For CaAl2Si2 (P-3m1), the biaxial strain in the (0001) plane giving a volume per atom of 20.6 Å³, with a tolerance of 0.1 Å³, was searched for. The calculations were carried out at the PBEsol+D3 level using GPAW. For this search, computations are limited to the settings 0, +1, +2 and +3 %.

A first calculation was made at 0 %, yielding 20.3 Å³. So far the result is too low. It is known that stretching a crystal usually gives it more volume. Accordingly, +1 % is chosen as the next setting, and 20.6 Å³ is obtained. The tolerance is met, and the search is concluded with two runs in total.